Problem: find the biaxial strain in the (10-10) plane for which the volume per atom of NiRuGe4 (R-3m) is 15.94 Å³, within 0.02 Å³. Method: calculations with r2SCAN, carried out in VASP 6.6.1. We are restricted to runs at -1, 0, +1 and +2 %.

At +2 %, the first calculation gives 16.25 Å³. The value so far is too high. Since stretching a crystal usually gives it more volume, the next setting to try is 0 %, which gives 16.04 Å³.

A linear estimate based on the last two runs gives about -1.0 %. Running at the nearest setting, -1 %, yields 15.94 Å³. The search is therefore complete after three runs, with the result within the tolerance.

For reference, all runs from this solution are collected here in the order they were carried out.

<table>
<tr><th>strain (%)</th><th>volume per atom (Å³)</th></tr>
<tr><td>2</td><td>16.25</td></tr>
<tr><td>0</td><td>16.04</td></tr>
<tr><td>-1</td><td>15.94</td></tr>
</table>